The aim is to find the biaxial strain in the (0001) plane that brings the minimum direct gap of ZnBeO2 (P3m1) to 3.974 eV with a tolerance of 0.007 eV. Calculations are carried out at the G0W0@PBE level in VASP 6.6.1. Structural relaxation was carried out beforehand at the PBE level. The settings considered here are limited to -1.5, -0.75, 0, +0.75 and +1.5 %.

Starting at 0 %, we obtain 4.056 eV.

This exceeds the target, and a single run does not indicate the direction of change, so a second run is performed at -0.75 %, giving 4.017 eV.

From a linear estimate through the last two points, the target should lie at roughly -1.58 %. At -1.5 %, the closest available setting, we obtain 3.970 eV.

The target is reproduced within the tolerance, and the search terminates at this point.